Sheets that contain iodine selected by their ionisation energy

The aim is to find, among 8 sheets that contain iodine, a crystal with an ionisation energy of 6.6 eV, allowing 0.1 eV. Calculations with r2SCAN+rVV10 in VASP are done for one candidate after another. Before these calculations, the crystal structures had been relaxed with PBE+D3(BJ).

The band gap of every candidate is already known from earlier calculations and is collected below.

```
candidate          form  band gap (eV)
AuI        single layer           1.94
AgI            3 layers           1.85
CdI2       single layer           2.85
SbAsI6     single layer           2.27
InAgI4     single layer           0.99
Sb2S2IBr       2 layers           1.93
NbIBrO     single layer           1.15
PbI2           2 layers           2.81
```

Earlier results for sheets that contain iodine show that those with a larger band gap mostly have a higher ionisation energy. This trend guides the choice among the candidates.

The search starts with AgI, whose ionisation energy is found to be 5.8 eV. As the value is too low, the next candidate should have a larger band gap. For CdI2, with 2.85 eV, the calculation gives 6.6 eV. This crystal is therefore the one being looked for, and the search stops.